Among 15 crystals that contain indium, I wanted to find one with a formation energy of −2.80 eV/atom, allowing 0.10 eV/atom. Rather than calculating all of them, I computed the formation energy with LDA in GPAW 26.7.0 for one candidate after another.

The table below gives the volume per atom for each candidate, as obtained in earlier calculations.

```
candidate          volume per atom (Å³)
ZrInNi4 (F-43m)                   12.84
YInO3 (R32)                       13.14
Sc6InSnB2 (Fm-3m)                 18.99
In4SbAs2P (P-42m)                 28.00
In2BiSb (P-4m2)                   34.68
GaInBi2 (P-4m2)                   33.35
Al3Ga2In3As8 (Pm)                 24.04
InAs (wurtzite)                   27.19
GaIn3Sb3P (Pmm2)                  29.47
Ga2InAs3 (Imm2)                   23.85
In4Bi3Sb (I4mm)                   27.94
Sc2GaInO6 (P-3m1)                 11.73
InBAsN (R3m)                      14.35
LuInPd2 (Heusler)                 17.51
In4SbAs2P (Pmm2)                  27.89
```

To choose among the candidates, I rely on a trend seen in earlier results for crystals that contain indium: where the volume per atom is larger, the formation energy is mostly higher as well.

1. The search starts with In4SbAs2P (P-42m). Its formation energy is −0.16 eV/atom.
2. As the value is too high, I went on to ZrInNi4, whose volume per atom of 12.84 Å³ is smaller. The calculation gives −0.45 eV/atom.
3. Since the value exceeds the target, the next candidate should have a smaller volume per atom. I chose Sc2GaInO6 (11.73 Å³) and obtained −2.82 eV/atom.

This is the crystal I was looking for, so the search ends here, after three runs.